This search asks at which biaxial strain in the (001) plane TaAl2W3Mo2 (C2) reaches a density of 13.286 g/cm³, within 0.010 g/cm³. VASP with r2SCAN supplies the values. The available runs use -1.5, -1, -0.5 and 0 %, and nothing lies in between.

Starting at -0.5 %, we find 13.102 g/cm³. At this point the value is too low. The next run uses -1 %, because stretching a crystal usually lowers its density, and it gives 13.197 g/cm³. A linear estimate from the last two runs puts the target near -1.47 %. We run the nearest available setting, -1.5 %, and obtain 13.293 g/cm³. That is close enough to the target of 13.286 g/cm³, and the search ends here.